The question addressed here is which of 13 crystals that contain arsenic reaches a band gap of 0.81 eV, allowing a deviation of 0.05 eV. Candidates were calculated singly with LAK in VASP 6.6.1.

For each candidate, the formation energy has already been calculated. These values are collected below.

| candidate | formation energy (eV/atom) |
|---|---|
| Ga4Sb2AsP (P-42m) | -0.347 |
| AlGaIn2AsP3 (Amm2) | -0.514 |
| AlWAsC (P3m1) | 0.335 |
| MgZnAsCl (P3m1) | -0.739 |
| Al3Sb2As (P3m1) | -0.314 |
| Ca3SbAs (Pmm2) | -1.001 |
| NaZnAs (half-Heusler) | -0.413 |
| Ga4SbAs2P (P-42m) | -0.413 |
| Ag3AsO4 (P-43n) | -0.948 |
| In2AsP (Cm) | -0.450 |
| In4As3N (P-43m) | -0.244 |
| BaZnAsF (P4/nmm) | -2.133 |
| Hg2AsCl (P3m1) | -0.141 |

For crystals that contain arsenic, earlier results indicate that the band gap is mostly smaller where the formation energy is higher. The choice of candidates follows this tendency.

A first calculation on Hg2AsCl yields 0.00 eV. The value lies below the target. Ag3AsO4, whose formation energy is lower at -0.948 eV/atom, is therefore calculated next and gives 0.27 eV. As the result falls short of the target, the search moves to a lower formation energy. The next candidate, BaZnAsF (-2.133 eV/atom), yields 0.80 eV. The result falls within the tolerance, so this crystal is the one that was looked for, and the search ends after three runs.